Searching among crystals that contain gallium for a target band gap

This search goes through 15 crystals that contain gallium looking for a band gap of 3.68 eV (tolerance 0.10 eV). Each candidate is calculated on its own, using PBE in VASP.

For a start, here is the volume per atom of each candidate from earlier calculations.

```
candidate          volume per atom (Å³)
Ga3PO7 (R3m)                       11.5
Al3GaInN5 (R3m)                    11.9
AlGa3InN5 (R3m)                    12.4
Ga3AlN4 (P-43m)                    11.5
Y3GaC (Pm-3m)                      23.0
Ga2SbP (P3m1)                      25.3
AlGaO3 (R32)                        9.4
CsGaSe3 (P2_1/c)                   35.8
Ga2SbAs (R3m)                      26.9
Al3Ga2BSb6 (P3m1)                  28.2
BaZn2Ga2 (P4/nmm)                  22.7
GaInAs2 (R-3m)                     21.7
ScGa2InO6 (P-3m1)                  11.7
Ga6SbAs4P (R3)                     24.1
AlGa2AsN2 (I-4m2)                  14.6
```

In earlier results for crystals that contain gallium, those with a larger volume per atom mostly showed a smaller band gap. So we lean on the volume per atom when choosing.

The first run is Y3GaC, giving 0.00 eV.

Below target. Next is AlGaO3, with a smaller volume per atom (9.4 Å³). Result: 3.73 eV.

That settles it: this is the crystal we were looking for.